This page records a search for the share of Al replaced by Ga that brings the maximum atomic spin moment of TiAl3O6 (R3) to 0.828 μB (tolerance 0.005 μB), using PBEsol as implemented in VASP. Only the following settings can be computed: 0, 33.3, 66.7 and 100 %.

Starting at 33.3 %, the calculation returns 0.848 μB. As the value exceeds the target and the direction is not yet known, the next run is placed at 100 %. It gives 0.757 μB. The target lies between the results at 33.3 % and 100 %, so the next run is at 66.7 %, which gives 0.828 μB. This result is close enough to the target, within the stated tolerance, and the search ends at this point.